Goal: among 12 crystals that contain zinc, find one whose band gap is 1.4 eV, allowing 0.1 eV either way. We run PBE+D3(BJ) in CP2K 2026.2 for one candidate at a time.

Earlier calculations give the mean nearest-neighbour distance for each candidate:

| candidate | structure | mean nearest-neighbour distance (Å) |
|---|---|---|
| MgZn2Cd2S5 | R3m | 2.4126 |
| Zn2SiSnN4 | Pc | 1.8650 |
| Zn2Sn3O8 | C2/m | 2.0541 |
| Zn3CdTeS3 | Pmm2 | 2.4185 |
| ZnSnAs2 | P3m1 | 2.5221 |
| ZnCdSe2 | P3m1 | 2.5156 |
| Zn5Te2Se3 | Imm2 | 2.4923 |
| MgZnO2 | Pmma | 2.0098 |
| ZnHgSe2 | P3m1 | 2.5206 |
| ZnCdTeSe | R3m | 2.5542 |
| ZnCdSeS | R3m | 2.4199 |
| ZnSnN2 | R3m | 2.0562 |

Among crystals that contain zinc, a larger mean nearest-neighbour distance has mostly gone together with a smaller band gap in earlier results, which helps guide the choice here.

We start with ZnCdTeSe, which gives 0.7 eV. That is too low. The next candidate, MgZn2Cd2S5, has a smaller mean nearest-neighbour distance (2.4126 Å) and gives 1.4 eV. This crystal meets the target of 1.4 eV within the tolerance, and the search ends.